We want to find, among 10 crystals of space group P3m1, one with a maximum zone-centre phonon frequency without LO shift of 1246 cm⁻¹ (within 20 cm⁻¹). Each candidate is calculated in turn using SevenNet-0 in SevenNet 0.13.0.

Here is the mean nearest-neighbour distance for each candidate, taken from earlier calculations:

```
candidate   mean nearest-neighbour distance (Å)
ZrHfSnO6                                  2.205
GaSbN2                                    2.029
AlNiCu                                    2.467
In2AsP                                    2.601
Fe8W3Mo                                   2.443
ScAl4BN6                                  1.829
Sn2PbTe2Se                                3.131
NiPdSi                                    2.349
ZrSi5C6                                   1.907
MgZn3Se4                                  2.497
```

To choose the next candidate, it helps that for crystals of space group P3m1 a larger mean nearest-neighbour distance has mostly gone with a lower maximum zone-centre phonon frequency without LO shift in earlier results.

I started with Fe8W3Mo, whose maximum zone-centre phonon frequency without LO shift comes out as 421 cm⁻¹. This is too low. Going to a smaller mean nearest-neighbour distance leads to ScAl4BN6, at 1.829 Å, which gives 1244 cm⁻¹. So this is the one, and the search ends after two runs.